This entry records a search for the uniaxial strain along z that brings the width of the top valence band of TlBiS2 (R-3m) to 2.06 eV, with a tolerance of 0.01 eV. Each run uses PBEsol in the unnamed code. The settings open to calculation are limited to 0, +0.6, +1.2, +1.8, +2.4 and +3 %.

A first run at 0 % yields 2.18 eV. With the first result too high at an end of the range, only one side of the settings was left to try. Setting +0.6 % came next and yielded 2.12 eV. A linear estimate from the last two runs puts the target at roughly +1.20 %. The closest setting available is +1.2 %, and it gives 2.07 eV. That is close enough to the target of 2.06 eV, and the search stops after three runs.